**Finding the share of N replaced by Cl that gives Ti3CrN4 (Pm-3m) a chosen maximum atomic spin moment**

At what share of N replaced by Cl does the maximum atomic spin moment of Ti3CrN4 (Pm-3m) come to 2.5 μB, within 0.1 μB? I answered this with PBEsol calculations in Quantum ESPRESSO 7.5. For this part of the report, the only settings that could be modelled were 0, 6.25, 12.5 and 25 %.

The first run, at 0 %, gives 2.0 μB. The first run used the setting at one end of the available range, and the value it gave was too low. This meant that only the settings on one side of it were left to try, so the next run used 6.25 %, which gave 2.2 μB.

A straight line through the last two runs reaches the target at about 15.6 %. The nearest available setting is 12.5 %, which gives 2.3 μB. The last two runs, joined by a straight line, point to about 25.0 %. At 25 %, the closest setting to that, the value is 2.5 μB. This is within the tolerance, so the search ended here.